Search among 11 crystals of space group Pmmm that contain platinum for one with a maximum zone-centre phonon frequency without LO shift of 224 cm⁻¹, with a tolerance of 2 cm⁻¹. The maximum zone-centre phonon frequency without LO shift of each candidate is calculated in turn, with PBE in VASP. The mean atomic mass of each candidate is already known and is listed below.

```
candidate  mean atomic mass (u)
NiPt3S4                   96.52
CuPt3                    162.20
FeCoNiPt                  92.14
Co2PdPt                  104.84
CoNiPt2                  126.95
FeNiPdPt                 104.01
CoNiPtRu                 103.44
FeNi2Pt                   92.08
Co2NiPt                   92.91
MnFeNiPt                  91.14
NiPtW2                   155.36
```

Within crystals of space group Pmmm that contain platinum, earlier results mostly pair a higher mean atomic mass with a lower maximum zone-centre phonon frequency without LO shift. The selection follows this.

For Co2NiPt, the first candidate, the calculated maximum zone-centre phonon frequency without LO shift is 238 cm⁻¹.

Too high. Next is NiPt3S4, which has a higher mean atomic mass (96.52 u), giving 466 cm⁻¹.

So the rule of thumb fails for NiPt3S4, whose result moved away from the target. Other factors besides mean atomic mass are at work, and the search continues. With the value too high, CuPt3 comes next for its higher mean atomic mass of 162.20 u, and it gives 191 cm⁻¹.

The linear estimate from the last two results is a mean atomic mass of about 154.32 u. Of the crystals left, NiPtW2, at 155.36 u, is nearest, and it gives 215 cm⁻¹.

With the value too low, CoNiPt2 comes next for its lower mean atomic mass of 126.95 u, and it gives 224 cm⁻¹.

This is the crystal we were looking for, so the search stops here.